We seek, among 8 films with (10-10) faces, a crystal whose ionisation energy is 6.134 eV to within 0.070 eV. Each candidate is calculated in turn using LDA in VASP. Before the calculations, each structure was relaxed using r2SCAN. Values of band gap for the candidates, known from earlier calculations, are given in the table.

```
candidate        crystal structure              film  band gap (eV)
ZrHfC2(10-10)                 R-3m             3.8 Å          0.296
CdS(10-10)                wurtzite            14.3 Å          1.210
Ga6SbAs5(10-10)               P31m            18.2 Å          0.571
ZnPbSeS(10-10)              P6_3mc            10.2 Å          1.122
GeSn(10-10)               wurtzite   7.5 Å, H-capped          0.702
CsCdBr3(10-10)            P6_3/mmc            13.2 Å          2.846
LiAgCl2(10-10)                R-3m             7.5 Å          2.115
SiGe(10-10)               wurtzite  16.9 Å, H-capped          0.535
```

The choice is guided by a trend seen in earlier results for films with (10-10) faces: a larger band gap mostly comes with a higher ionisation energy. We begin with ZrHfC2(10-10) and obtain 3.873 eV. This is too low, so a crystal with a larger band gap is tried next: LiAgCl2(10-10), whose band gap is 2.115 eV. It gives 6.573 eV. The value exceeds the target, so the choice moves to a smaller band gap. CdS(10-10) (1.210 eV) gives 6.162 eV. The condition is satisfied, and the search is complete after three runs.